## Locating a crystal with a specified minimum direct gap among films with (110) faces that contain sulfur

Target: a minimum direct gap of 0.443 eV, within 0.050 eV, among 10 films with (110) faces that contain sulfur. Candidates are calculated sequentially with PBEsol in GPAW. Each candidate's mean nearest-neighbour distance has already been calculated. The values are summarised in the table below.

| candidate | crystal structure | film | mean nearest-neighbour distance (Å) |
|---|---|---|---|
| Zn5Se3S2(110) | – | 10 Å, S at the surface | 2.34 |
| GeSnSeS(110) | Pmc2_1 | 11.7 Å | 2.50 |
| ZnCu2GeSe2S2(110) | Pmn2_1 | 10.0 Å | 2.27 |
| Sn2SeS3(110) | Imm2 | 15.7 Å | 2.56 |
| CaSO4(110) | F-43m | 9.0 Å | 1.59 |
| HgS(110) | zinc blende | 12.5 Å | 2.50 |
| AlCuS2(110) | I-42d | 5.6 Å | 2.22 |
| Ga2GeS(110) | I-42d | 11.9 Å | 2.41 |
| Pb2TeS(110) | P4/mmm | 12.6 Å | 2.88 |
| LiGaS2(110) | Pna2_1 | 10.1 Å | 2.27 |

In earlier results for films with (110) faces that contain sulfur, crystals whose mean nearest-neighbour distance is larger mostly have a minimum direct gap that is smaller. This trend steers the search.

1. For the first candidate, GeSnSeS(110), the result is 1.048 eV.
2. The result lies above the target. We therefore move to a larger mean nearest-neighbour distance and try Sn2SeS3(110) (2.56 Å), which gives 0.522 eV.
3. Too high. The next choice is Pb2TeS(110), whose mean nearest-neighbour distance of 2.88 Å is larger, and it yields 0.473 eV.

As this falls within the tolerance, the search ends with this crystal after three runs.